**Search for the share of Ag replaced by Au that gives YMgAg (P-62m) a target density**

At which share of Ag replaced by Au does YMgAg (P-62m) have a density of 6.72 g/cm³? A deviation of up to 0.20 g/cm³ is accepted. The search uses PBEsol calculations run in the unnamed code. Runs are possible only at the following settings: 0, 33.3, 66.7 and 100 %.

The first run is made at 100 %. It gives 7.96 g/cm³. Step one took the extreme setting. The value came out too high. This leaves settings on a single side. 33.3 % is chosen next. The result is 6.22 g/cm³. The last two results define a straight line. It meets the target near 52 %. The next run is at 66.7 %, the nearest available setting, and gives 7.07 g/cm³. The search ends without a match. The target, 6.72 g/cm³, falls between the results for 33.3 % and 66.7 %. These two settings are adjacent. Neither lies within the tolerance. The best result is 7.07 g/cm³, obtained with 66.7 %. Interpolating linearly gives about 53 %.

All runs from this protocol are collected in the following table. They appear in the order of execution.

```json
[
  {"share replaced (%)": 100, "density (g/cm³)": 7.96},
  {"share replaced (%)": 33.3, "density (g/cm³)": 6.22},
  {"share replaced (%)": 66.7, "density (g/cm³)": 7.07}
]
```